Among 10 crystals that contain silicon, the search is for a crystal with a minimum direct gap of 1.133 eV, within 0.070 eV, and the candidates are taken one by one and calculated with r2SCAN using VASP 6.6.1. For each of the candidates, the mean nearest-neighbour distance is known from previous calculations, as summarised in the table that follows.

<table>
<tr><th>candidate</th><th>structure</th><th>mean nearest-neighbour distance (Å)</th></tr>
<tr><td>Zr2Si3C5</td><td>P3m1</td><td>1.9597</td></tr>
<tr><td>HfTiSi2O8</td><td>Immm</td><td>1.8327</td></tr>
<tr><td>SiGe3</td><td>P2_1/m</td><td>2.4121</td></tr>
<tr><td>SiGe9</td><td>Imm2</td><td>2.4339</td></tr>
<tr><td>Si13Ge</td><td>Cm</td><td>2.3563</td></tr>
<tr><td>CaAg2SiO4</td><td>I-42m</td><td>1.9081</td></tr>
<tr><td>Si3C5</td><td>P-43m</td><td>1.7438</td></tr>
<tr><td>Ag2HgSiTe3Se</td><td>Cm</td><td>2.5287</td></tr>
<tr><td>SiO2</td><td>Fd-3m</td><td>1.6028</td></tr>
<tr><td>Ti2SiSnO8</td><td>Imm2</td><td>1.8643</td></tr>
</table>

Previous results for crystals that contain silicon suggest an opposing trend: where the mean nearest-neighbour distance is larger, the minimum direct gap is mostly smaller, and the search draws on this.

Starting with HfTiSi2O8, the calculation gives a minimum direct gap of 1.841 eV. Since this is too high, a crystal with a larger mean nearest-neighbour distance is taken next: Zr2Si3C5, with a mean nearest-neighbour distance of 1.9597 Å, which gives 1.128 eV. The search therefore ends with this crystal, which matches the target of 1.133 eV after two runs.